## Crystals that contain phosphorus: picking a crystal with the desired bulk modulus

Among 13 crystals that contain phosphorus, I looked for one with a bulk modulus of 148.2 GPa to within 5.0 GPa, running MACE-MPA-0 in MACE on one candidate after the other. For each candidate, the volume per atom from earlier calculations is as follows.

| candidate | structure | volume per atom (Å³) |
|---|---|---|
| Al4As3P | Pm | 22.813 |
| KLi2PS4 | I-42m | 21.877 |
| Al2InBSb2AsP | Pm | 24.158 |
| In6SbAs4P | R3 | 30.037 |
| Fe4P | Pm-3m | 13.653 |
| B4PN3 | P-43m | 7.618 |
| Al3In3AsP5 | Pmm2 | 23.875 |
| Al2B2Sb2AsP | R3m | 20.459 |
| NiPb3P4 | I-42m | 26.089 |
| TaPO | P2_1/c | 14.399 |
| GaB3SbP3 | R3m | 15.175 |
| CaHfPd4P4 | C2/m | 16.261 |
| ZrP2S6 | Fdd2 | 28.451 |

Among crystals that contain phosphorus, a larger volume per atom has mostly gone with a lower bulk modulus in earlier results, so the next candidate is chosen accordingly.

The first candidate is Al2InBSb2AsP, with a bulk modulus of 64.4 GPa. To bring the value up, the next candidate has a smaller volume per atom: TaPO (14.399 Å³). The result is 114.8 GPa. The straight line through the two most recent results crosses the target at a volume per atom of about 7.932 Å³. B4PN3, at 7.618 Å³, is the closest candidate left and gives 222.0 GPa. Linearly, the last two results point to a volume per atom near 12.286 Å³. The next candidate is Fe4P, whose volume per atom of 13.653 Å³ is nearest, and it gives 148.0 GPa. With this result inside the tolerance, the search is complete after four runs.